## Search for a target density of states near the Fermi level among films that contain titanium

Among 13 films that contain titanium, a crystal with a density of states near the Fermi level of 0.79 states/eV per atom, within 0.03 states/eV per atom, is sought. Candidates are calculated one after another with PBEsol, using VASP. The mean nearest-neighbour distance of each candidate is known from earlier calculations and is listed below.

| candidate | crystal structure | film | mean nearest-neighbour distance (Å) |
|---|---|---|---|
| TiAlW(001) | Fmm2 | 14.0 Å | 2.6526 |
| HfTiSiGe(010) | P2_1/m | 5.5 Å | 2.5240 |
| TiCd(100) | P4/nmm | 10.0 Å | 2.7617 |
| HfTi2N3(010) | C2/c | 4.6 Å | 2.0823 |
| Ti2VC3(001) | Immm | 4.5 Å | 2.0677 |
| Ti2WSi6(100) | C2/m | 8.1 Å | 2.4926 |
| Y2TiN3(001) | – | 15 Å, Ti at the surface | 2.1694 |
| TiNiSi2(100) | Pmn2_1 | 9.5 Å | 2.3821 |
| TiNbSi4(001) | C2/m | 7.2 Å | 2.4605 |
| HfTi6Al(0001) | – | 9 Å, Al at the surface | 2.7357 |
| ZrTiSi4(010) | Amm2 | 7.2 Å | 2.4906 |
| TiAl3Cu(11-20) | P3m1 | 4.2 Å | 2.5531 |
| TiTaSi4(100) | C2/m | 13.6 Å | 2.5223 |

Earlier results show a trend for films that contain titanium: those with a larger mean nearest-neighbour distance mostly have a higher density of states near the Fermi level. Candidates are chosen with this in mind. The first candidate is Ti2WSi6(100), with a calculated density of states near the Fermi level of 0.47 states/eV per atom. Since the value falls short of the target, the next candidate should have a larger mean nearest-neighbour distance. The calculation for HfTi6Al(0001), whose mean nearest-neighbour distance is 2.7357 Å, gives 1.42 states/eV per atom. From the last two results, a straight line gives a mean nearest-neighbour distance of about 2.5745 Å as the estimate for the target. The candidate closest to it among those remaining is TiAl3Cu(11-20) (2.5531 Å), for which the calculation gives 0.78 states/eV per atom. This lies within the tolerance, and the crystal is accordingly the one being looked for.